**Locating the isotropic strain at which WS2 (2H-MoS2 type) attains a prescribed minimum direct gap**

We ask what isotropic strain brings the minimum direct gap of WS2 (2H-MoS2 type) to 2.10 eV, allowing a deviation of 0.01 eV. The answer is sought through calculations with r2SCAN+rVV10 in the unnamed code. The search is confined to the settings -1.49, -1.33, 0 and +2.2 %, since these are the only ones at which a run can be made.

We begin at 0 %, where the calculation gives 1.90 eV. The value is below the target, and a single run leaves open which way to go. A further run is therefore made at −1.49 %, with the result 2.10 eV. The result falls within the tolerance of the target, and the search is complete after two runs.